For PbTe (rock salt), the biaxial strain in the (001) plane giving a density of 8.190 g/cm³ within 0.020 g/cm³ is located with PBEsol calculations in VASP. Runs are restricted to 0, +0.75, +1.5 and +2.25 %, and no other settings can be used.

The calculation at 0 % yields 8.317 g/cm³. It is known that stretching a crystal usually lowers its density. With the current value too high, +0.75 % was therefore chosen next, and 8.197 g/cm³ was obtained. Since the target is reached within the tolerance, the search is complete.